Our question is simple to state: what biaxial strain in the (001) plane brings the in-plane stress of NiF2 (rutile) to 1.57 GPa, to within 0.30 GPa? Calculations with r2SCAN in the unnamed code will tell us. Runs are available at -1.6, -0.8, +0.8 and +1.6 % and at no other settings.

A first calculation at +1.6 % yields 2.80 GPa.

The result is too high, and more stretching needs more tensile stress. Following that, we choose -0.8 % for the next run and obtain -1.50 GPa.

A linear estimate from the last two runs points to about +0.91 %. The nearest setting available is +0.8 %, and there the result is 1.43 GPa.

This result is close enough to the target, so the search stops after three runs.